We want the pressure at which the minimum direct gap of Si3N4 (P6_3/m) reaches 4.515 eV, within 0.010 eV. PBEsol calculations in VASP answer this. Only a fixed set of settings is available: 0, 5, 10 and 20 GPa.

The first run, at 0 GPa, gives 4.380 eV.

With the first run placed at the extreme end of the range and its result too low, the search could only move in one direction. 10 GPa was therefore tried next, giving 4.508 eV. This is close enough. We end the search here.